**Finding the biaxial strain in the (100) plane that gives SiGe (Pmma) the right mean nearest-neighbour distance**

The aim here is to find the biaxial strain in the (100) plane at which the mean nearest-neighbour distance of SiGe (Pmma) reaches 2.3515 Å, within 0.0010 Å. Calculations with PET-OMAD-S in UPET provide the answer. Because runs can only be performed at -3, -2, -1 and 0 %, the question comes down to choosing among these settings.

A first calculation at 0 % yields 2.3809 Å. So far the result is too high. Physics offers a guide here: stretching a crystal usually moves its atoms apart. Following that hint, the next run uses -1 % and yields 2.3700 Å. On a linear estimate, the target lies at about -2.7 %. The nearest setting that can be used is -3 %, and it gives 2.3519 Å. This result is close enough to the target of 2.3515 Å, and the search stops.